The task is to find the biaxial strain in the (001) plane at which the mean nearest-neighbour distance of BaZr2PbO6 (Pmm2) reaches 2.189 Å, within 0.002 Å. We answer this with PBEsol calculations in CP2K 2026.2. Calculations are available only at the following settings: -3, -2, -1 and 0 %.

The first run, at −3 %, gives 2.160 Å.

So far the result is too low, and stretching a crystal usually moves its atoms apart. The search therefore moves to −2 %, on the side that corrects this, and obtains 2.173 Å.

From a straight line through the last two points, the target should lie near −0.8 %. The nearest setting we can use is −1 %, and it gives 2.188 Å.

This meets the target within the tolerance, and the search is complete after three runs.